This section records a search for the strain along [0001] under uniaxial stress that brings the uniaxial stress of AuSn (NiAs type) to 1.2 GPa, with a tolerance of 0.1 GPa. All runs use r2SCAN in GPAW. Calculations are available only at the following settings: -1, -0.5, +0.5 and +1 %.

A first calculation at +0.5 % gives 0.7 GPa.

The next run uses +1 % and gives 1.2 GPa. This choice follows from the value so far being too low, since more stretching needs more tensile stress. This value is acceptable, being within the tolerance, and the search concludes with two runs in all.